Finding the right biaxial strain in the (0001) plane for a chosen density in HfRhGe (P-62m)

The goal is a density of 12.169 g/cm³ for HfRhGe (P-62m), give or take 0.010 g/cm³. The question is what biaxial strain in the (0001) plane gets there. We use PET-OMAD-S calculations in UPET 0.3.1 to find out. Runs were possible at a fixed set of settings only. These were 0, +0.75, +1.5 and +2.25 %.

At 0 %, the calculation gives 12.254 g/cm³. The search tries +1.5 % next and gets 12.091 g/cm³. The reason for this choice is simple. The value was too high, and stretching a crystal usually lowers its density. A straight line through the last two runs hits the target at about +0.78 %. The nearest available setting is +0.75 %. It gives 12.171 g/cm³. This is close enough to the target of 12.169 g/cm³. The search stops after three runs.